We seek the pressure for which the change in volume per atom of Al2O3 (R-3c) equals -1.840 % within 0.090 %. The calculations are done with PET-OMAD-S using UPET 0.3.1. Runs were possible only at the settings 1.5, 3, 4.5 and 6 GPa.

Run one is at 1.5 GPa, with a result of -0.624 %. Since the first setting lies at one end of the range, a result that is too high leaves only one side open. The search moves to 3 GPa. This run gives -1.230 %. By a linear estimate, the target lies at roughly 4.5 GPa. The run is made at 4.5 GPa, the nearest available setting. It returns -1.818 %. This is close enough to the target value of -1.840 %. The search therefore ends.